# Finding the biaxial strain in the (0001) plane that gives MoSnSe4 (P-6m2) the wanted mean nearest-neighbour distance

At which biaxial strain in the (0001) plane does MoSnSe4 (P-6m2) have a mean nearest-neighbour distance of 2.6668 Å? We accept a deviation of 0.0007 Å. The calculations use rev-vdW-DF2 in VASP. You can run the calculation at 0, +0.75, +1.5 and +2.25 %, but at no other setting.

The first run is at 0 %. It gives 2.6584 Å. The value so far is too low. Since stretching a crystal usually moves its atoms apart, we move to +0.75 %. It gives 2.6616 Å.

A straight line through the last two runs reaches the target at about +1.97 %. The nearest available setting is +2.25 %. It gives 2.6725 Å. A straight line through the last two points crosses the target near +1.47 %. The closest setting we can run is +1.5 %. It gives 2.6664 Å. This is close enough to 2.6668 Å. We stop after four runs.